For 9 crystals of space group Cm I look for a formation energy of −2.6988 eV/atom, allowing 0.1000 eV/atom. The formation energy is calculated in the unnamed plane-wave code with PBEsol, one candidate after another. Earlier calculations give the following values of mean nearest-neighbour distance for the candidates.

| candidate | mean nearest-neighbour distance (Å) |
|---|---|
| Ge2BiSb3Te2Se6 | 2.6851 |
| ZrHfSi2O8 | 1.7773 |
| Pt2TeSe2S | 2.4910 |
| Al5InSbAs4P | 2.4503 |
| ScGaO3 | 1.9204 |
| In7AsP6 | 2.5502 |
| Si3Pb2 | 2.4985 |
| Ni5Pd2IrSi8 | 2.3123 |
| ZrSi2Ge3 | 2.4472 |

Earlier results for crystals of space group Cm show that those with a larger mean nearest-neighbour distance mostly have a higher formation energy, and I use this to guide the choice.

I start with In7AsP6 and obtain −0.2050 eV/atom. The value exceeds the target. Next comes ZrHfSi2O8, with a smaller mean nearest-neighbour distance of 1.7773 Å, and it gives −3.0367 eV/atom. A straight line through the last two results puts the target at a mean nearest-neighbour distance of about 1.8695 Å. Of the candidates left, ScGaO3 comes nearest with 1.9204 Å, and it gives −2.6906 eV/atom. The search is complete after three runs, since this is the crystal sought.